### Selecting from silver-doped crystals a crystal with a chosen substitution energy

The task is to find which of 11 silver-doped crystals has a substitution energy of 6.24 eV, within 0.30 eV. The substitution energy is calculated with MACE-MPA-0 in MACE, one candidate at a time. The table below lists the distance to the site's neighbours of each candidate, as known from earlier calculations.

\begin{tabular}{lrrr}
\hline
candidate & crystal structure & defect & mean distance to neighbours (Å) \\
\hline
Mg2Al5 & I4/mmm & Ag-doped, cell of 35 atoms & 2.95 \\
SrYPb6 & Fm-3m & Ag-doped, cell of 32 atoms & 3.43 \\
Mg4SiGeO8 & Ima2 & Ag-doped, cell of 28 atoms & 2.28 \\
PtIrMo6 & Pm-3 & Ag-doped, cell of 32 atoms & 2.82 \\
MgTi2O5 & Cmcm & Ag-doped, cell of 48 atoms & 2.31 \\
CaCdC2O6 & R-3 & Ag-doped, cell of 40 atoms & 2.41 \\
SrTiO3 & cubic perovskite & Ag-doped, cell of 40 atoms & 2.84 \\
MnSe & NiAs type & Ag-doped, cell of 36 atoms & 2.82 \\
Lu2CdS4 & spinel & Ag-doped, cell of 28 atoms & 2.60 \\
MgZn3Cd2O6 & P3m1 & Ag-doped, cell of 36 atoms & 2.28 \\
Y3Pd4 & R-3 & Ag-doped, cell of 28 atoms & 3.04 \\
\hline
\end{tabular}

Earlier results for silver-doped crystals show that those with a larger distance to the site's neighbours mostly have a lower substitution energy. This guides the choice of the next candidate.

We begin with Ag-doped MnSe and obtain 0.20 eV.

The value falls short, so we pick Ag-doped Mg4SiGeO8, whose distance to the site's neighbours is smaller at 2.28 Å. It yields 6.28 eV.

With this, the crystal that matches the target of 6.24 eV has been found.